The share of Al replaced by Ga is sought at which AlCdAsSe (R3m) has a volume per atom of 25.515 Å³, with a tolerance of 0.009 Å³. Calculations with HSE06 in VASP decide the question. Calculations are available only at the following settings: 0, 33.3, 66.7 and 100 %.

A first calculation at 0 % returns 25.450 Å³. With 33.3 %, the next run gives 25.517 Å³. This setting was chosen because the first run, made at the outermost available setting, gave a value below the target, which leaves settings on one side only. The deviation from 25.515 Å³ is within the tolerance. The search is complete after two runs.